A prescribed density for W3MoO12 (Pmm2) and the biaxial strain in the (010) plane required to reach it

For W3MoO12 (Pmm2), the biaxial strain in the (010) plane is sought at which the density amounts to 6.08 g/cm³, with a tolerance of 0.01 g/cm³. Calculations with SevenNet-l3i5 in SevenNet serve to find it. The settings open to calculation are restricted to -1, -0.5, 0, +0.5 and +1 %.

At 0 %, the first run yields 6.01 g/cm³. Because the current result is too low and stretching a crystal usually lowers its density, the search proceeds to -0.5 %. The value found there is 6.04 g/cm³. A straight line through the last two runs reaches the target at about -1.17 %. The nearest available setting is -1 %, which gives 6.07 g/cm³. The tolerance is thereby met, and no further runs are needed.